Calculations with GPAW at the PBEsol level were used to find the biaxial strain in the (010) plane for which the density of Al8Cu3Ru (C222) lies within 0.01 g/cm³ of 4.57 g/cm³. I could run the calculations only at the following settings: 0, +1.2, +2.4 and +3.6 %.

I began at 0 %, which gave 4.73 g/cm³. The last result was too high, and because stretching a crystal usually lowers its density, the following run used +1.2 %. It returned 4.68 g/cm³. The last two runs, joined by a straight line, point to about +3.8 %. I therefore calculated at +3.6 % and obtained 4.57 g/cm³. With this value inside the tolerance, I ended the search, having made three runs.